This protocol describes a search through 10 crystals that contain boron for a band gap of 3.468 eV, within 0.100 eV. The candidates are calculated one by one with FLEUR at the PBE level. We took the crystal structures from an earlier relaxation with rev-vdW-DF2.

For every candidate, the mean atomic mass is known beforehand. It is given in the following table.

```
candidate  structure  mean atomic mass (u)
BN          P6_3/mmc                 12.41
CrBC            R-3m                 24.94
AlB2N3            Cm                 15.10
BSbN2          P-6m2                 40.15
InBN2          P-6m2                 38.41
BN              Fmm2                 12.41
BN             P-6m2                 12.41
NiBPN          P-6m2                 28.62
BAs         P6_3/mmc                 42.87
BAs            P-6m2                 42.87
```

Previous results for crystals that contain boron suggest a rule we can use here: a higher mean atomic mass mostly comes with a smaller band gap. We pick candidates accordingly.

1. We begin with BAs (P-6m2). Result: 0.498 eV.
2. That is too low, so a crystal with a lower mean atomic mass is next: CrBC, with a mean atomic mass of 24.94 u. It gives 0.000 eV.
3. CrBC does not follow the rule of thumb: its result lies further from the target. This shows that the mean atomic mass is not all that matters. The search continues. Since we are below the target, we move to a lower mean atomic mass. BN (P6_3/mmc), at 12.41 u, gives 3.508 eV.

That meets the target of 3.468 eV, so the search stops with this crystal.